# MgAlInO4 (R3m): finding the biaxial strain in the (0001) plane that gives a chosen density

At which biaxial strain in the (0001) plane does the density of MgAlInO4 (R3m) come to 4.87 g/cm³, within 0.01 g/cm³? I answered this with PBEsol calculations in VASP. Runs can be done at -0.8, 0, +0.8 and +1.6 % and at no other setting.

At +0.8 %, the first run gave 4.83 g/cm³.

The current value is too low. Stretching a crystal usually lowers its density, so I chose 0 % as the next setting. It gave 4.87 g/cm³.

Since this lies within the tolerance, no further runs were needed. The search took two runs in total.